Among 13 crystals that contain selenium, which one has a maximum zone-centre phonon frequency without LO shift of 145.33 cm⁻¹, to within 6.00 cm⁻¹? Candidates are calculated one after the other with PBEsol in VASP. Earlier calculations provide the mean nearest-neighbour distance for every candidate, as summarised in the following table.

| candidate | structure | mean nearest-neighbour distance (Å) |
|---|---|---|
| Hg4TeSeS2 | P3m1 | 2.5984 |
| TlAgSe | Pnma | 2.8145 |
| Ru2SnSeS2 | Pc | 2.3575 |
| Zn5Te4Se | I-4 | 2.5401 |
| BaCuSeF | P4/nmm | 2.5520 |
| ScTlSe2 | R-3m | 2.8341 |
| Mg3ZnTeSe2S | Amm2 | 2.5191 |
| MgCdSe2 | R3m | 2.5878 |
| OsSe2 | rutile | 2.4350 |
| GaHgSbSe | R3m | 2.5571 |
| Zn5TeSe2S2 | Imm2 | 2.3859 |
| Zn2Cd4Se3S3 | P3m1 | 2.4816 |
| RbIn3Se2 | P6/mmm | 3.1340 |

Earlier results for crystals that contain selenium show that those with a larger mean nearest-neighbour distance mostly have a lower maximum zone-centre phonon frequency without LO shift. This relation is used to guide the choice of candidates.

Starting with TlAgSe, the result obtained is 161.32 cm⁻¹.

Since the result exceeds the target, the next candidate should have a larger mean nearest-neighbour distance. ScTlSe2, at 2.8341 Å, is selected and yields 264.41 cm⁻¹.

The result for ScTlSe2 moved away from the target, contrary to the rule of thumb, which shows that the mean nearest-neighbour distance is not the only factor. The search continues. Being above the target, this result points to a crystal with a larger mean nearest-neighbour distance. RbIn3Se2, whose mean nearest-neighbour distance is 3.1340 Å, gives 146.17 cm⁻¹.

This is the crystal that was sought, and the search concludes here.